## Adjustment of biaxial strain in the (0001) plane to obtain a given volume per atom in ZnSiN2 (R3m)

This section determines the biaxial strain in the (0001) plane at which the volume per atom of ZnSiN2 (R3m) reaches 10.93 Å³, within 0.03 Å³. The question is answered by calculations with PBE in GPAW. For this purpose, computations are limited to the values -1.6, -0.8, 0, +0.8 and +1.6 %.

At 0 %, the first run produces a value of 10.79 Å³. It is known that stretching a crystal usually gives it more volume. As the value at this stage is too low, the search proceeds to +0.8 %, which gives 10.92 Å³. The value falls within the accepted tolerance, which brings the search to an end after two runs.